At what biaxial strain in the (001) plane is the density of Ni7Pd (P2/m) equal to 9.467 g/cm³, within 0.030 g/cm³? We answer with MACE-MPA-0 runs in MACE. The available settings are limited to -1.5, 0, +1.5 and +3 %.

We begin at 0 % and obtain 9.286 g/cm³. So far the result is too low, and stretching a crystal usually lowers its density. This points to −1.5 %, which gives 9.476 g/cm³. This lies within the tolerance, so the search ends after two runs. By interpolating between runs, the value 9.467 g/cm³ itself falls at about −1.43 %.